**Finding the biaxial strain in the (001) plane that gives MgTaNbO6 (P4_2nm) the wanted volume per atom**

Let's find which biaxial strain in the (001) plane brings the volume per atom of MgTaNbO6 (P4_2nm) to 11.740 Å³, within 0.020 Å³. The calculations use PBEsol in GPAW. Runs exist for 0, +0.75, +1.5 and +2.25 %. Those are the only settings we can pick from.

At +0.75 %, the first calculation comes out at 11.496 Å³. The current value is too low. It is known that stretching a crystal usually gives it more volume. Following that, the next setting is +1.5 %, with a result of 11.618 Å³.

If we draw a straight line through the last two runs, it reaches the target at about +2.25 %. The nearest setting we can use is +2.25 %, and that gives 11.744 Å³. This is close enough to the target of 11.740 Å³, and we can stop.